A search was made for the strain along [110] under uniaxial stress at which the uniaxial stress of Rb2SnCl6 (Fm-3m) equals -0.349 GPa to within 0.060 GPa, using r2SCAN as implemented in the unnamed code. Only the settings -3, -1.5, +1.5 and +3 % can be examined, as the runs are restricted to these values.

The search begins at +3 %, where the value is 0.490 GPa. It is known that more stretching needs more tensile stress. As the result so far was too high, the search continued with +1.5 %, yielding 0.275 GPa. From the last two runs, a linear estimate puts the target at roughly -2.9 %. The closest setting that can be used is -3 %, where the value is -0.797 GPa. A linear estimate based on the two most recent runs places the target near -1.1 %, so the next calculation is made at -1.5 %, the closest available setting. It yields -0.352 GPa. That result falls within the tolerance, which brought the search to an end.